**Search among crystals with the rock-salt structure for a given maximum atomic spin moment**

Sought: which of 10 crystals with the rock-salt structure has a maximum atomic spin moment of 3.437 μB, within 0.100 μB. The maximum atomic spin moment is calculated with PBE in VASP 6.6.1, one candidate at a time. Earlier calculations give the following values of mean nearest-neighbour distance for the candidates.

| candidate | mean nearest-neighbour distance (Å) |
|---|---|
| GdN | 2.49 |
| FeSe | 2.58 |
| HoS | 2.79 |
| CoO | 2.12 |
| DyBi | 3.20 |
| NdSe | 3.02 |
| FeN | 2.03 |
| PrN | 2.54 |
| CrTe | 2.86 |
| NdO | 2.52 |

Previous results for crystals with the rock-salt structure indicate that a larger mean nearest-neighbour distance mostly comes with a larger maximum atomic spin moment. Candidates were chosen with this in mind. A first calculation, for CrTe, gives 3.731 μB. The value lies above the target. A smaller mean nearest-neighbour distance is therefore sought, and HoS, at 2.79 Å, gives 3.424 μB. This crystal is the one sought, and the search ends.